The search concerns TiS2 (Fd-3m): which biaxial strain in the (110) plane gives a strain normal to the plane of -0.5 %, within 0.1 %? It is carried out with r2SCAN in VASP. Only the settings -2, -1, +1 and +2 % can be used for runs.

The search begins at -2 %, which gives 1.2 %. The value so far is too high. Since a crystal that is stretched in a plane usually gets thinner across it, +1 % was run next. It gave -0.5 %. The target of -0.5 % is met within the tolerance. The search is complete after two runs.